We look among 11 crystals that contain cobalt for one with a density of states near the Fermi level of 0.202 states/eV per atom, to within 0.020 states/eV per atom. Each candidate is calculated separately with PBE in CP2K 2026.2.

The table below lists the mean nearest-neighbour distance of each candidate, taken from earlier calculations.

\begin{tabular}{lr}
\hline
candidate & mean nearest-neighbour distance (Å) \\
\hline
TiAlCoRh (P4mm) & 2.561 \\
TiNbCo2 (P4/mmm) & 2.556 \\
Ta2CoCu (Amm2) & 2.557 \\
CoNi2Si6 (P-3m1) & 2.315 \\
CoSi2 (CdI2 type) & 2.332 \\
ZrCoH3 (Cmcm) & 1.755 \\
CoSi (NiAs type) & 2.319 \\
Co2Pd2Te2SeS (P3m1) & 2.553 \\
CoPd2Si6 (Immm) & 2.369 \\
Co2Pd2Si3Ge (Pm) & 2.336 \\
CoIrSiGe (Pmn2\_1) & 2.371 \\
\hline
\end{tabular}

Earlier results for crystals that contain cobalt show that those with a larger mean nearest-neighbour distance mostly have a higher density of states near the Fermi level. We use this to guide the choice of the next candidate.

First up is TiNbCo2, with a calculated density of states near the Fermi level of 0.763 states/eV per atom. That is above the target, so the next candidate should have a smaller mean nearest-neighbour distance: CoNi2Si6, whose mean nearest-neighbour distance is 2.315 Å. It gives 0.195 states/eV per atom. That meets the requirement, and this crystal is the one the search was after. The search took two runs.